For W3Mo5 (Cmm2), the strain along [100] under uniaxial stress is sought that brings the mean nearest-neighbour distance to 2.7519 Å, within 0.0009 Å, using r2SCAN calculations in VASP. Calculations are available only at 0, +1.2, +2.4 and +3.6 %.

A first calculation at 0 % returns 2.7339 Å. The value so far is too low. Since stretching a crystal usually moves its atoms apart, the next run uses +1.2 %, which gives 2.7390 Å. By a linear estimate the target lies at about +4.2 %. The run at +3.6 %, the nearest setting, gives 2.7516 Å. That result meets the target of 2.7519 Å within the tolerance. The search stops after three runs.